**Which of the crystals that contain caesium has the wanted volume per atom**

Out of 11 crystals that contain caesium, we want the one with a volume per atom of 19.019 Å³, within 1.000 Å³. Calculations use MACE-MPA-0 in MACE and treat one candidate at a time. The table lists the mean atomic mass of the candidates, which is known in advance.

| candidate | mean atomic mass (u) |
|---|---|
| CsLuCdSe3 (Cmcm) | 109.5 |
| Cs2Al2As2O7 (Imm2) | 44.7 |
| CsI (rock salt) | 129.9 |
| Cs2TeSe2 (Cmc2_1) | 110.3 |
| CsAlO2 (Fd-3m) | 48.0 |
| Cs5Sr2As3 (I4/mmm) | 106.5 |
| Cs4VBiCl12 (R-3m) | 67.6 |
| Cs4SnPb3Br12 (Im-3m) | 111.5 |
| CsTlBr3 (Fm-3m) | 115.4 |
| CsRbHgPdI6 (P4_2/mmc) | 128.7 |
| CsAlTeS (Pmm2) | 79.9 |

Previous results for crystals that contain caesium indicate that the volume per atom is mostly larger when the mean atomic mass is higher. That helps us choose among the candidates.

For CsRbHgPdI6, the first crystal we calculate, the volume per atom is 45.647 Å³.

That is too high, so the next candidate has a lower mean atomic mass: Cs4VBiCl12, with 67.6 u. It gives 36.087 Å³.

The value exceeds the target. Next is Cs2Al2As2O7, with a lower mean atomic mass, namely 44.7 u. The calculation gives 19.634 Å³.

That makes it the crystal we set out to find.